**Exercise: finding a wanted electron affinity among films with (010) faces that contain phosphorus**

Problem: which of 12 films with (010) faces that contain phosphorus has an electron affinity of 3.487 eV, within 0.050 eV? We calculate the electron affinity one candidate at a time, with PBE0@PBE in GPAW 26.7.0. Before these calculations, all structures had been relaxed with PBE.

For each candidate, the band gap is known from earlier work. We list them here.

| candidate | crystal structure | film | band gap (eV) |
|---|---|---|---|
| Si2P2O(010) | Cmc2_1 | 6.4 Å | 2.55 |
| Ga3SbAsP(010) | Cm | 4.1 Å | 2.85 |
| Al2AsP(010) | Cm | 6.0 Å | 1.65 |
| Ga5AsP4(010) | Cm | 5.9 Å | 1.76 |
| AlIn2As2P(010) | Cm | 8.4 Å | 2.55 |
| Al3BP4(010) | Cm | 5.6 Å | 2.14 |
| Al2GaP3(010) | Imm2 | 11.7 Å | 2.63 |
| AlGa2P3(010) | Imm2 | 11.7 Å | 2.54 |
| AlGa2InP4(010) | Cm | 7.9 Å | 2.73 |
| AlGaInP3(010) | Cm | 4.0 Å | 3.53 |
| AlGa2P2N(010) | Cm | 7.3 Å | 3.25 |
| Al2GaAsP2(010) | Imm2 | 3.9 Å | 3.32 |

For films with (010) faces that contain phosphorus, earlier results link the band gap to the electron affinity. A larger band gap mostly comes with a smaller electron affinity. The search follows this trend.

The first candidate is Al2AsP(010). Its electron affinity comes out as 4.588 eV.

The last result lies above the target. We pick Ga3SbAsP(010), since its band gap of 2.85 eV is larger. Its result is 3.085 eV.

From the last two points, a straight line predicts a band gap of roughly 2.53 eV. The nearest remaining crystal is AlGa2P3(010), with 2.54 eV. It yields 3.758 eV.

We draw a straight line through the last two results. It reaches the target near a band gap of 2.66 eV. The closest candidate left is Al2GaP3(010) (2.63 eV), which gives 3.733 eV.

This is too high. So we choose a crystal with a larger band gap: AlGa2InP4(010), with 2.73 eV. It gives 3.501 eV.

The value matches the target within the tolerance. This crystal is the one sought, found after five runs.